Which biaxial strain in the (0001) plane brings the mean nearest-neighbour distance of Mo2Te3Se (P3m1) to 2.6670 Å? We accept results within 0.0007 Å. Each run is done with the chgnet package at the CHGNet 0.3.0+D3(BJ) level. Runs are only possible at -1.5, -0.75, 0, +0.75 and +1.5 %.

Starting point: 0 %. This gives 2.6609 Å.

The last result is too low. The relevant physics is that stretching a crystal usually moves its atoms apart. +0.75 % lies on the side this suggests. Its result is 2.6650 Å.

We moved in the right direction but fell short. So we go on to +1.5 %. The result is 2.6683 Å.

None of the available settings hits the target of 2.6670 Å. It sits between the results for the adjacent settings +0.75 % and +1.5 %. Both are outside the tolerance. Of the two, +1.5 % is closer, with 2.6683 Å. Linear interpolation reaches the target at about +1.20 %.

All runs from this page are collected here. They appear in the order they were made.

<table>
<tr><th>strain (%)</th><th>mean nearest-neighbour distance (Å)</th></tr>
<tr><td>0</td><td>2.6609</td></tr>
<tr><td>0.75</td><td>2.6650</td></tr>
<tr><td>1.5</td><td>2.6683</td></tr>
</table>